This search looks for the pressure that gives ZnCu2SnO4 (P4mm) a mean nearest-neighbour distance of 1.973 Å, within 0.001 Å. All runs use r2SCAN+D3(BJ) in VASP 6.6.1. The choice is limited to 0, 1, 2, 3 and 4 GPa. Runs at other settings are not possible.

First setting 1 GPa. The value comes out as 1.978 Å. The value so far is too high. It is known that pressure usually brings the atoms closer together. So the next setting is 3 GPa. It gives 1.973 Å. The target was 1.973 Å. This result is within the tolerance. No further runs are needed.